### Selection by minimum direct gap among crystals that contain fluorine

The aim is to find which of 15 crystals that contain fluorine has a minimum direct gap of 7.12 eV, within 0.20 eV. The minimum direct gap is calculated for one candidate at a time with LAK in VASP 6.6.1. Structural relaxation preceded these calculations and was performed with PBE.

Known values of the mean atomic mass for all candidates are given in the table.

| candidate | structure | mean atomic mass (u) |
|---|---|---|
| CaMgF4 | Cmmm | 23.4 |
| Ca2PbF6 | P-3m1 | 44.6 |
| K2NaScF6 | P4/mmm | 26.0 |
| Cs2GeF6 | Fm-3m | 50.3 |
| Na2LiF3 | P-3m1 | 18.3 |
| Rb2CaMgF6 | Fm-3m | 34.9 |
| Ba2Hf2N3F3 | P-4m2 | 73.1 |
| RbScF4 | P4/mbm | 34.4 |
| LiScF4 | R-3m | 21.3 |
| SrPbF4 | R-3m | 61.8 |
| RbTlF4 | P4/mbm | 61.0 |
| CuBF4 | Cmcm | 25.1 |
| Cs2GaTlI3F3 | R3m | 97.8 |
| CdF2 | fluorite | 50.1 |
| Cs2PbF6 | Fm-3m | 65.2 |

Previous results for crystals that contain fluorine show mean atomic mass and minimum direct gap varying in opposite directions in most cases, those with a higher mean atomic mass having a smaller minimum direct gap. This was used to direct the search.

The first calculation, for Ba2Hf2N3F3, yields a minimum direct gap of 2.77 eV. The result lies below the target, so CaMgF4, whose mean atomic mass is lower at 23.4 u, is calculated next. It yields 7.17 eV. As the result lies within the tolerance, the search ended with this crystal.